Question: for which biaxial strain in the (001) plane is the strain normal to the plane of CaGa4O7 (C2/c) equal to 1.630 %, within 0.200 %? I settle it with calculations at the GFN1-xTB level in tblite. The settings available to me are -2, -1, +1 and +2 %, and nothing in between.

At +2 % I obtain -1.498 %. The result is too low. I know that a crystal that is stretched in a plane usually gets thinner across it, so the next setting is -1 %. It gives 0.778 %. I draw a straight line through the last two results. It meets the target near -2.1 %, so I run at -2 %, the closest setting, and get 1.515 %. This is within the tolerance, so the search ends here after three runs.